To find a crystal with a maximum zone-centre phonon frequency without LO shift of 363.0 cm⁻¹, within 20.0 cm⁻¹, candidates from a set of 11 crystals of space group Cm are calculated one by one. The calculations use PET-OMat-S+D3(BJ) in UPET. Earlier calculations give the bulk modulus for every candidate, as shown in the following table.

```
candidate	bulk modulus (GPa)
In4Te3S3	28
TaNb2Bi3	125
WMoO4	103
ZrHf3SeS7	40
Sc5AlGaN7	209
Bi2I5Br	10
ZrHf3Se3S5	39
In6Te4Se3S2	32
Ga5As4P	68
GaIn3Se4	28
YSc2In3N6	178
```

Earlier results for crystals of space group Cm show that those with a higher bulk modulus mostly have a higher maximum zone-centre phonon frequency without LO shift. This guides the choice of candidates.

First, WMoO4 is calculated. Its maximum zone-centre phonon frequency without LO shift is 663.0 cm⁻¹. Too high, so the next choice is Bi2I5Br, whose bulk modulus is lower (10 GPa). The result is 145.0 cm⁻¹. Drawing a straight line through the last two points gives a bulk modulus of roughly 49 GPa for the target, and the nearest remaining candidate, ZrHf3SeS7 (40 GPa), yields 336.7 cm⁻¹. That is below the target. The next candidate therefore has a higher bulk modulus: Ga5As4P, at 68 GPa, which gives 351.1 cm⁻¹. This is the crystal that was looked for, found after four runs.